# How we picked a crystal by its surface energy from films that contain silicon

The search ran over 11 films that contain silicon, looking for a surface energy of 0.983 J/m² within 0.060 J/m². Candidates were calculated one after another with PBEsol in GPAW.

The table below gave the mean nearest-neighbour distance for every candidate, taken from earlier calculations.

| candidate | crystal structure | film | mean nearest-neighbour distance (Å) |
|---|---|---|---|
| Pt2SiGe(100) | Pmma | 7.3 Å | 2.46 |
| HfSiC2(11-20) | R3m | 8.2 Å | 1.93 |
| ZrHfSiGe(100) | Pmn2_1 | 7.6 Å | 2.58 |
| CoNiSi4(100) | P4/nmm | 3.8 Å | 2.28 |
| ZrSi(001) | Pnma | 5.3 Å | 2.55 |
| YMnSi(100) | P4/nmm | 9.7 Å | 2.51 |
| NbWSi4(100) | C2/m | 4.0 Å | 2.52 |
| Ni2SiGe(110) | Pmm2 | 6.8 Å | 2.33 |
| SiGeC(010) | Imm2 | 3.4 Å | 1.95 |
| PdPtSi2(100) | Pmn2_1 | 7.1 Å | 2.38 |
| W2Si3Ge(010) | Cmmm | 11.9 Å | 2.57 |

Earlier work on films that contain silicon had shown that a larger mean nearest-neighbour distance mostly meant a higher surface energy, so we chose accordingly.

The search began with YMnSi(100), at 1.836 J/m².

To bring the value down, the next pick had a smaller mean nearest-neighbour distance. It was CoNiSi4(100), whose mean nearest-neighbour distance was 2.28 Å, and the result was 1.731 J/m².

The value was too high. Next came SiGeC(010), a crystal with a smaller mean nearest-neighbour distance (1.95 Å), and it gave 0.958 J/m².

This was the crystal we wanted, so we stopped there.